We look for the biaxial strain in the (010) plane that gives MnFeCo2 (P2/m) a volume per atom of 11.212 Å³, within 0.020 Å³, using MEAM calculations in LAMMPS 22 Jul 2025. Runs can only be set up at the following settings: -1.2, 0, +1.2 and +2.4 %.

The first run, at 0 %, gives 11.387 Å³. So far the result is too high, and it is known that stretching a crystal usually gives it more volume. The search therefore continues with −1.2 % and obtains 11.223 Å³. That is close enough to 11.212 Å³ to lie within the tolerance, so the search stops after two runs.